**Choice of biaxial strain in the (001) plane for a target volume per atom of Mg2Co3Ni3C2 (P-4m2)**

The volume per atom of Mg2Co3Ni3C2 (P-4m2) should reach 9.82 Å³, within 0.04 Å³. The biaxial strain in the (001) plane needed for this is found by LDA calculations in VASP. The available settings are limited to -3, -1.5, 0, +1.5 and +3 %.

The run at +1.5 % comes first and gives 10.47 Å³. Because stretching a crystal usually gives it more volume, a value that is too high points to the next setting, 0 %. It gives 10.25 Å³. A straight line through the two latest results meets the target near -2.9 %, so -3 % is run next. It gives 9.82 Å³. The result is within tolerance, which ends the search after three runs.